At what strain along [001] under uniaxial stress does the volume per atom of SnS (Pnma) come to 24.598 Å³? A result within 0.007 Å³ is accepted, and each run is made with rev-vdW-DF2 in VASP. The settings at which a calculation may be performed are restricted to -0.5, 0, +0.5 and +1 %.

First, the calculation is carried out at +1 %. The result is 24.741 Å³. The next setting is fixed by the observation that stretching a crystal usually gives it more volume. As the present value is too high, the run is made at +0.5 %. It gives 24.693 Å³. Drawing a straight line through the two most recent results places the target at about −0.49 %. The calculation is carried out at −0.5 %, the setting closest to this, giving 24.600 Å³. This value is accepted, as it lies within the tolerance of the target.